The aim here is to find the isotropic strain at which NbN (rock salt) attains an energy above the undeformed crystal of 61 meV/atom, to within 5 meV/atom. The answer comes from calculations with r2SCAN, run in the unnamed plane-wave code. Calculations are available only at the following settings: -3.01, -2.43, -1.63 and -0.72 %.

An initial run is made at -0.72 %, and it gives 5 meV/atom.

It is well established that the energy rises as the crystal is deformed further. As the current result was too low, the setting -1.63 % was the sensible next choice, and it returned 27 meV/atom.

The step helped but fell short, so the setting is pushed on to -2.43 %, giving 62 meV/atom.

That is close enough to the target of 61 meV/atom, so the search stops after three runs.